**Finding the pressure that gives Ti2AlC (P6_3/mmc) a chosen volume per atom**

The question is which pressure brings the volume per atom of Ti2AlC (P6_3/mmc) to 13.80 Å³, within 0.04 Å³. Runs with PBEsol in the unnamed plane-wave code are used to find it. Runs could be carried out at -2, -1, 0, 0.3, 0.7, 1.5, 3, 5, 7.5 and 10 GPa and at no other setting.

The initial setting is 0.7 GPa. It gives 13.56 Å³.

The last result was too low. The correction follows from the fact that pressure lowers the volume per atom. The next run was made at 0 GPa. This gave 13.62 Å³.

A straight line through the last two runs reaches the target at about −2.10 GPa. The nearest available setting is −2 GPa, which gives 13.82 Å³.

This result lies within the tolerance, so the search ends here.